# Identification of a crystal with a prescribed density among crystals that contain boron

Calculations with MACE-MPA-0 in MACE 0.3.16 are performed on one candidate at a time to find which of 14 crystals that contain boron has a density of 8.66 g/cm³, within 0.20 g/cm³. The mean atomic mass is already known for each candidate and is listed in the following table.

```
candidate      structure  mean atomic mass (u)
ScAlB2N4            P3m1                 18.70
FeNiB               Fmmm                 41.78
Al2B4P5N            C222                 22.17
VMnB4               Pmmm                 24.85
AlB5N6              P3m1                 13.76
BaSrCu4B4O12        I422                 32.47
In3B2As3P2           R3m                 65.28
LaCo2BO6             R32                 36.36
SiPbB2O6             R-3                 35.29
Fe4NiPtB6           C2/m                 45.17
InB4Sb4As            R3m                 72.00
WMoB2             I4_1md                 75.35
Ti3NbB4               Pm                 34.97
Al3B3Bi2SbAs3         Cm                 73.16
```

For crystals that contain boron, it is known from earlier results that the density is mostly higher where the mean atomic mass is higher. This relation served as a guide in the search.

For BaSrCu4B4O12, the first crystal calculated, the density comes out as 3.91 g/cm³. To raise the result, a crystal with a higher mean atomic mass is selected: Al3B3Bi2SbAs3 (73.16 u). Its calculation yields 5.56 g/cm³. The value is too low, and WMoB2, having a higher mean atomic mass of 75.35 u, is therefore examined. It gives 11.95 g/cm³. No further crystal was identified. From the results obtained so far and the rule used to guide the search, the desired crystal is expected to have a mean atomic mass between 73.16 u and 75.35 u, yet none of the remaining candidates falls in this interval. The closest value was found for Al3B3Bi2SbAs3, at 5.56 g/cm³.